This example shows how to search for the pressure that brings the density of states near the Fermi level of InCuO2 (P4mm) to 0.27 states/eV per atom, within 0.01 states/eV per atom. Each run is a PBE calculation in VASP 6.6.1. You cannot pick any setting you like, though. A run can be carried out at 0, 1.5, 3 and 6 GPa only.

At 0 GPa, the first run comes out at 0.36 states/eV per atom. Our first run sat at one end of the range of settings, and the value it gave was too high. The only way forward is towards the other end, so we try 3 GPa next and obtain 0.31 states/eV per atom. Fitting a straight line to the last two runs puts the target at about 5.4 GPa. Running at the nearest available setting, 6 GPa, we obtain 0.27 states/eV per atom. That is close enough to the target of 0.27 states/eV per atom, and we can stop.

The table below lists every run described above, in the order in which they were carried out.

```
pressure (GPa)  DOS within 0.2 eV of the Fermi level (states/eV per atom)
0                                                                    0.36
3                                                                    0.31
6                                                                    0.27
```